The task is to find the biaxial strain in the (001) plane at which NbReTe2S2 (Pmn2_1) has a density of states near the Fermi level of 0.39 states/eV per atom, within 0.01 states/eV per atom. Calculations with r2SCAN+D3(BJ), run in GPAW, provide the answer. The available runs cover -1.2, 0, +1.2 and +2.4 % and nothing in between.

At +1.2 %, the first calculation yields 0.35 states/eV per atom. That is too low, and a single run does not show which way to go, so a second run follows at -1.2 %. It gives 0.30 states/eV per atom. A linear estimate based on the last two runs lands at about +3.1 %, so the next run uses +2.4 %, the nearest available setting. It gives 0.39 states/eV per atom. With the target reached within the tolerance, no further runs are needed. In total the search took three runs.